We search for the strain along [0001] under uniaxial stress that brings the volume per atom of Al2O3 (R3m) to 9.03 Å³, allowing 0.01 Å³, using PET-MAD-S 1.6+D3(BJ) in UPET 0.3.1. We can run the calculation at 0, +0.8, +1.6 and +2.4 %, but not at any other setting.

Starting from 0 %, the calculation returns 8.98 Å³. The current result is too low, and stretching a crystal usually gives it more volume. The search accordingly continues with +0.8 % and obtains 9.03 Å³. This is within the tolerance, so the search stops here.